# Searching films that contain silicon for a given electron affinity

Using r2SCAN in GPAW 26.7.0, I calculate the electron affinity of 10 films that contain silicon one by one until one comes to 4.6 eV, within 0.1 eV. Before these calculations, I relaxed the crystal structures with a different method, PBE. The table below lists the band gap of each candidate, taken from earlier calculations.

```
candidate           crystal structure                    film  band gap (eV)
SiC(110)                  zinc blende        12.4 Å, H-capped          2.217
HfSiSe(100)                    P4/nmm                   3.6 Å          0.207
LiAgSi4N6(110)                      –  9 Å, Ag at the surface          2.269
Si2GeC(100)                    Pmn2_1                   8.6 Å          0.531
CaAl2Si2(11-20)                 P-3m1                   8.3 Å          0.615
SiGeSn2(110)                     C2/m         6.1 Å, H-capped          1.868
LiSi2N3(110)                        –  9 Å, Li at the surface          4.174
Si2Sn(11-20)                    P-3m1         4.1 Å, H-capped          2.225
Cd2Si2BiAs3(11-20)                  –  8 Å, Bi at the surface          0.382
Mg3Si3Se2O7(001)                    –  7 Å, Se at the surface          1.460
```

For films that contain silicon, a larger band gap has mostly gone with a smaller electron affinity in earlier results, and this guides my choice. Starting with LiAgSi4N6(110), I find 2.5 eV. Since the value is too low, I move to HfSiSe(100), whose band gap is smaller at 0.207 eV. The result is 4.8 eV. I draw a straight line through the last two points and read off a band gap of about 0.386 eV. Among those left, Cd2Si2BiAs3(11-20) (0.382 eV) is nearest, and I get 4.2 eV. After three runs, I have not found the crystal I am looking for. The results so far and the rule that guided the search put its band gap between 0.207 eV and 0.382 eV, but none of the candidates I have not yet tried falls in that range. The closest result was for HfSiSe(100), at 4.8 eV.